Here the search runs over 16 crystals that contain hafnium, seeking a minimum direct gap of 2.03 eV within 0.20 eV. We compute one candidate at a time, with PBE in CP2K. From earlier calculations, the candidates have these values of formation energy:

| candidate | formation energy (eV/atom) |
|---|---|
| ZrHfTiSiO8 (I-4m2) | -3.1507 |
| BaHfAl2O6 (Imm2) | -2.9507 |
| BaSrHfTiO6 (F-43m) | -3.2664 |
| Ba3HfSn2O9 (Cmmm) | -2.5394 |
| Zr3HfO8 (P1) | -3.4823 |
| Zr2HfTiO8 (P-42m) | -3.3495 |
| Sc2HfSiO7 (Cm) | -3.3050 |
| RbLaHf2S6 (P4/mmm) | -1.6672 |
| NaHfCuN2 (P-4m2) | -0.6806 |
| HfTiO4 (P2_1) | -3.2848 |
| Sr7CaHf8O24 (Pm-3m) | -3.4135 |
| ZrHfSi2S8 (I-4m2) | -1.0209 |
| MgHf2O5 (Cmcm) | -3.3451 |
| Sr2HfPbO6 (Fm-3m) | -2.5042 |
| ZrHfTi2S8 (Pm) | -1.3825 |
| Cs2HfWCl6 (P-3m1) | -1.3487 |

For crystals that contain hafnium, previous results suggest that the minimum direct gap is mostly smaller where the formation energy is higher. The choice is guided by this. We calculate Zr3HfO8 first and obtain 3.74 eV. That is too high, so next we take a crystal with a higher formation energy: Sr2HfPbO6, whose formation energy is -2.5042 eV/atom. It gives 2.17 eV. The search is therefore over: this crystal meets the requirement.